**Comparing crystals of space group Cm against a target band gap**

The question is which of 8 crystals of space group Cm has a band gap of 1.605 eV, within 0.080 eV. To answer it, the band gap is calculated with r2SCAN in VASP, one candidate after the other. The crystal structures had been relaxed with PBE before these calculations.

Already available for all candidates is the mean atomic mass, shown in the table.

```
candidate	mean atomic mass (u)
AlGa4P5	46.07
SiO2	20.03
Sn5SbAs6	97.07
Ag2As2Te2SeS3	79.59
MgZnCdO3	41.68
Sc2AlIn3N6	45.45
GaInSb2	107.02
TaNb2VC2	73.62
```

Earlier results for crystals of space group Cm show that those with a higher mean atomic mass mostly have a smaller band gap. This guides the choice of candidates. Calculating SiO2 first gives a band gap of 6.218 eV. Too high. A higher mean atomic mass should help, so Ag2As2Te2SeS3 (79.59 u) comes next and yields 0.000 eV. A linear estimate from the last two results places the target near a mean atomic mass of 64.22 u. The closest remaining candidate is TaNb2VC2 (73.62 u), which yields 0.000 eV. This is too low, so a crystal with a lower mean atomic mass is tried next: Sc2AlIn3N6, whose mean atomic mass is 45.45 u. It gives 1.617 eV. The result is close enough to 1.605 eV, so this crystal is the one the search was looking for.